To find which of 11 crystals of three elements reaches a minimum direct gap of 6.394 eV within 0.100 eV, the candidates are calculated in turn with LDA in GPAW 26.7.0.

The table below lists the mean nearest-neighbour distance of each candidate, taken from earlier calculations.

| candidate | structure | mean nearest-neighbour distance (Å) |
|---|---|---|
| CaSnO3 | cubic perovskite | 2.149 |
| WMoO4 | P-6m2 | 2.008 |
| Ga3AlN4 | P3m1 | 1.924 |
| InTl2I3 | Cmmm | 3.504 |
| Si2CO6 | C2 | 1.481 |
| Li6ZnCl8 | Fm-3m | 2.456 |
| Mg3Te2Se | P3m1 | 2.645 |
| CeFe4P12 | Im-3 | 2.238 |
| TaCu3Se4 | P-43m | 2.366 |
| Al5GaN6 | P3m1 | 1.890 |
| ScTaO4 | P-4m2 | 1.994 |

For crystals of three elements, earlier results indicate that the minimum direct gap is mostly smaller where the mean nearest-neighbour distance is larger. The search uses this to decide which candidate to try.

The first crystal to be calculated is WMoO4, and the result is 1.323 eV. Because the value is too low, the search turns to Si2CO6, which has a smaller mean nearest-neighbour distance (1.481 Å). The calculation gives 6.427 eV. This crystal is the one that was looked for, so the search ends here.